Which of 14 crystals that contain niobium has a formation energy of −1.4274 eV/atom, within 0.0500 eV/atom? The formation energy is calculated with BLYP in VASP, one candidate at a time. Earlier calculations already provide the volume per atom for each candidate. These values are:

```
candidate	volume per atom (Å³)
TiNbAl2 (P4/mmm)	17.139
Nb2Ru (I4/mmm)	17.547
TiNbSi (P-62m)	16.627
NbN (WC type)	11.545
TiNb2Si2 (P4/mbm)	16.383
ZrNbFe2 (Amm2)	15.826
Ta5NbN6 (P-6)	12.046
Ta5NbP6 (P-6)	19.181
Hf3NbN4 (Pmmm)	11.951
NbAl (P4/mmm)	17.441
TaNbCN (P4/mmm)	11.542
Ti2NbN3 (P-3m1)	10.365
NbMo5 (P4/mmm)	16.812
ZrNbNi2 (Pm)	16.365
```

The search draws on a trend seen earlier for crystals that contain niobium: a larger volume per atom mostly comes with a higher formation energy.

1. First, Nb2Ru is calculated. Its formation energy is −0.1811 eV/atom.
2. Above target, so the search moves to Ti2NbN3, with a smaller volume per atom (10.365 Å³), and obtains −1.4318 eV/atom.

With this result the crystal in question is found, after two runs.